This search looks for the share of In replaced by Al that gives In6SbAs4P (Cm) a band gap of 0.6 eV, within 0.1 eV. Each run is a calculation with PBEsol in the unnamed code. The calculations could be run only at 0, 33.3, 50, 83.3 and 100 %.

The first run, at 33.3 %, gives 0.3 eV. Too low, then. One point alone does not reveal the direction, so the next run is at 83.3 %. It returns 1.0 eV.

A straight line through the last two runs reaches the target at about 55 %. The nearest available setting is 50 %, which gives 0.6 eV. It lies within the tolerance of the target. No further run is needed.

The runs are gathered in the table that follows. Their order matches the order in which they were made.

```
share replaced (%)	band gap (eV)
33.3	0.3
83.3	1.0
50	0.6
```